# Choosing from lead-doped crystals on the basis of substitution energy

Which of 11 lead-doped crystals has a substitution energy of 1.87 eV, within 0.10 eV? The substitution energy is calculated for one candidate at a time with PBE in VASP. The distance to the site's neighbours of each candidate is known from earlier calculations and is listed below.

```
candidate  crystal structure                                                             defect  mean distance to neighbours (Å)
TiAl                 WC type                                         Pb-doped, cell of 36 atoms                            2.961
Tl2PdCl4              P4/mmm                                         Pb-doped, cell of 28 atoms                            3.084
Ga2CdO4               spinel                                         Pb-doped, cell of 28 atoms                            2.309
YPtSb           half-Heusler                                         Pb-doped, cell of 24 atoms                            2.910
Ga2InBP4                P3m1                                         Pb-doped, cell of 32 atoms                            2.597
ZnAl                    R-3m                                         Pb-doped, cell of 32 atoms                            3.042
LuInAu2              Heusler                                         Pb-doped, cell of 32 atoms                            3.095
RuSbAs                Pmn2_1  Pb-doped, −1% biaxial strain in the (010) plane, cell of 24 atoms                            2.732
K2NaInP2                C2/c                                         Pb-doped, cell of 24 atoms                            2.804
InAgSe2                I-42d                                         Pb-doped, cell of 32 atoms                            2.824
AlGaIn2O6                 R3                                         Pb-doped, cell of 40 atoms                            2.305
```

Within lead-doped crystals, earlier work shows that a lower substitution energy is mostly found together with a larger distance to the site's neighbours, and candidates are chosen accordingly. The first calculation, for Pb-doped K2NaInP2, yields 1.12 eV. With the result below the target, Pb-doped RuSbAs follows, having a distance to the site's neighbours of 2.732 Å, which is smaller. Its result is 1.81 eV. This crystal meets the target within the tolerance and is the one sought, found after two runs.